For Si3GeO8 (C2), find the pressure at which the volume per atom comes to 11.2 Å³ within 0.2 Å³. Each run is a calculation with PBEsol in the unnamed plane-wave code. At settings other than 0, 4, 8, 12 and 16 GPa, no runs are possible.

At 0 GPa, the first run gives 14.7 Å³. Here the value is too high. It is known that pressure lowers the volume per atom, so 8 GPa is chosen next. The run gives 11.2 Å³. That result is close enough to the target of 11.2 Å³, and the search stops after two runs.